Which of 13 crystals that contain bromine has a density of 2.800 g/cm³, within 0.100 g/cm³? The density was calculated with MACE-MPA-0 in MACE, one candidate at a time.

The table below gives the mean atomic mass of each candidate, which is known beforehand.

```
candidate	structure	mean atomic mass (u)
Cu3IBr2	P-3m1	79.56
Na2BrCl	P4/mmm	40.33
Ag3BrCl2	P-6m2	79.07
KBa2BrO6	Fm-3m	48.97
NaAgBrCl	R3m	61.55
Li3Ag2BrCl4	R3m	45.83
Na4Br2O	I4/mmm	38.25
TlBr	rock salt	142.14
CsLuBr2Cl2	R3m	89.76
Y2PBrCl2	Pmmm	59.93
CsTlBr3	Fm-3m	115.40
LiBr	rock salt	43.42
CsBr	CsCl type	106.41
```

Within crystals that contain bromine, the mean atomic mass and the density have mostly risen together in earlier results: a higher mean atomic mass, a higher density. That helps decide where to look.

The first candidate is TlBr, whose density comes out at 6.082 g/cm³. Above the target, so the search turns to a lower mean atomic mass. For KBa2BrO6, with a mean atomic mass of 48.97 u, the result is 5.261 g/cm³. The result lies above the target. We therefore moved to a lower mean atomic mass and tried Na4Br2O (38.25 u), which gives 2.834 g/cm³. The search is finished: this is the crystal that was sought, found after three runs.